### A survey of crystals that contain bismuth for a chosen band gap

We search among 11 crystals that contain bismuth for one whose band gap equals 2.02 eV to within 0.10 eV. Each candidate is calculated in turn, using PW91 in SIESTA.

Before the search begins, it helps to recall the mean nearest-neighbour distance of each candidate, which earlier calculations have already provided. These values are given in the following table.

| candidate | structure | mean nearest-neighbour distance (Å) |
|---|---|---|
| ScAlBi2O6 | R3 | 2.0540 |
| AlBiO3 | R3c | 2.0052 |
| Na3Bi | P6_3/mmc | 3.2053 |
| Sr2NbBiO6 | Pmm2 | 2.1106 |
| TaBiO4 | I4_1/amd | 1.9532 |
| MgReBiSb | I4/mmm | 2.9505 |
| Y2NbBiO7 | Imma | 2.1280 |
| TaNbBi2 | Imm2 | 2.9028 |
| KBiTe2 | R-3m | 3.2841 |
| LiBiTe2 | R-3m | 3.0720 |
| Au5Bi | R32 | 2.9475 |

In earlier results for crystals that contain bismuth, a larger mean nearest-neighbour distance has mostly been accompanied by a smaller band gap. We use this trend to decide which of the candidates to examine.

Taking MgReBiSb first, we obtain 0.00 eV. That result is too low, so a crystal with a smaller mean nearest-neighbour distance comes next: ScAlBi2O6, whose mean nearest-neighbour distance is 2.0540 Å. It gives 2.73 eV. A straight line through the last two results puts the target at a mean nearest-neighbour distance of about 2.2872 Å. Of the candidates left, Y2NbBiO7 comes nearest, at 2.1280 Å, and it gives 2.05 eV. This is within the tolerance around the target of 2.02 eV, so the crystal sought has been found.